**The volume per atom of CaSe (rock salt) as a function of pressure**

Calculations with r2SCAN, run in VASP 6.6.1, were set up to find the pressure at which the volume per atom of CaSe (rock salt) reached 24.837 Å³, give or take 0.100 Å³. Only a fixed set of settings was available for the simulations: 0, 1.5, 3 and 6 GPa.

At 0 GPa, the starting point, the result was 26.215 Å³. The value so far was too high. Since pressure lowers the volume per atom, the next run used 1.5 GPa, which gave 25.504 Å³.

According to a linear estimate from the last two points, the target lay at about 2.9 GPa. The run at 3 GPa, the nearest setting, gave 24.884 Å³. This matched 24.837 Å³ closely enough, and the search was complete.